**Which of the crystals of three elements has the wanted effective hole mass**

There are 11 crystals of three elements to choose from. We want one with an effective hole mass of 0.63 mₑ, give or take 0.03 mₑ. We calculate one candidate at a time with r2SCAN+D4 in VASP. Before these calculations, the structures had been relaxed with a different method, r2SCAN. Earlier calculations give the minimum direct gap for each candidate. They are listed in the table below.

```
candidate           minimum direct gap (eV)
Mg5ZnO6 (P-6m2)                         3.5
SrCu2O2 (I4_1/amd)                      2.1
Be7HgTe8 (Pm)                           1.6
AlIn3N4 (Pm)                            0.7
Zn5Cd3S8 (P3m1)                         1.7
Al3SbAs2 (Cm)                           1.5
BaCu2O2 (I4_1/amd)                      1.7
Cd5Te3Se2 (Cm)                          1.0
CaCu2O2 (I4_1/amd)                      1.7
ZnCd3Se4 (P2_1)                         1.2
Al5GaN6 (P31m)                          4.4
```

I used a trend from earlier results for crystals of three elements. In these, a larger minimum direct gap mostly comes with a larger effective hole mass.

For Al3SbAs2, the first candidate, we get 0.25 mₑ. This is too low. So we pick a crystal with a larger minimum direct gap: SrCu2O2, with 2.1 eV. It gives 0.78 mₑ. The result is above the target. The next candidate should have a smaller minimum direct gap. We choose Zn5Cd3S8, at 1.7 eV. It gives 0.64 mₑ. This is within the tolerance. So this crystal is the one, found after three runs.